### Selection of films with (110) faces by ionisation energy

For 13 films with (110) faces, the ionisation energy is calculated successively with PBEsol in the unnamed code until one is found with a value of 4.90 eV, within 0.10 eV. For each candidate the mean nearest-neighbour distance is known from prior calculations, as set out below.

| candidate | crystal structure | film | mean nearest-neighbour distance (Å) |
|---|---|---|---|
| AlGaInP3(110) | C222_1 | 15.9 Å | 2.37 |
| InAs(110) | zinc blende | 8.6 Å | 2.62 |
| BeO(110) | P4_2/mnm | 4.9 Å | 1.54 |
| V2Mn2O7(110) | C2/m | 5.0 Å | 1.78 |
| ZnBeTe2(110) | I-42d | 10.3 Å | 2.45 |
| PaYO4(110) | I4_1/amd | 7.5 Å | 2.18 |
| HfNiGe(110) | half-Heusler | 12.3 Å | 2.46 |
| GeO2(110) | rutile | 15.7 Å | 1.86 |
| Mn2As2O7(110) | C2/m | 15.7 Å | 1.77 |
| Si2N2O(110) | Cmc2_1 | 9.4 Å | 1.65 |
| Y2Si2O7(110) | C2/m | 16.1 Å | 1.74 |
| TlBi(110) | zinc blende | 4.8 Å | 2.94 |
| Cs2SiF6(110) | Fm-3m | 9.4 Å | 2.01 |

In films with (110) faces, a larger mean nearest-neighbour distance has usually been associated with a lower ionisation energy. This observation, limited to films with (110) faces, guides the order in which candidates are examined.

1. Starting with Mn2As2O7(110), the calculated ionisation energy amounts to 5.11 eV.
2. Because this value is above the target, the next calculation concerns GeO2(110), whose mean nearest-neighbour distance is larger, at 1.86 Å. It returns 7.81 eV.
3. Against the expectation from the rule of thumb, GeO2(110) gives a value further from the target. The mean nearest-neighbour distance is therefore not the sole factor, and the search proceeds. Since the value exceeds the target, the search turns to a crystal with a larger mean nearest-neighbour distance, namely TlBi(110) (2.94 Å). The result is 4.26 eV.
4. A linear estimate from the last two results puts the target near a mean nearest-neighbour distance of 2.75 Å. Of the candidates still available, InAs(110), at 2.62 Å, is closest, and its calculation yields 4.92 eV.

Accordingly, this is the crystal sought, and no further candidates need to be examined.